At which pressure does the lattice parameter a of ZrHf (WC type) reach 3.183 Å, within 0.002 Å? We answer this with a series of PBE calculations in GPAW. Because the runs could be performed only at 0, 1.5, 3 and 4.5 GPa, the search for the wanted value is restricted to these settings.

The first run, at 0 GPa, gives 3.217 Å. The value so far was too high. Because pressure usually shortens the lattice parameters, the next run used 1.5 GPa, which gave 3.200 Å. A linear estimate from the last two runs points to about 3.0 GPa, so we run at 3 GPa, the closest available setting, and obtain 3.184 Å. The value is therefore acceptable, and the search concludes after three runs in total.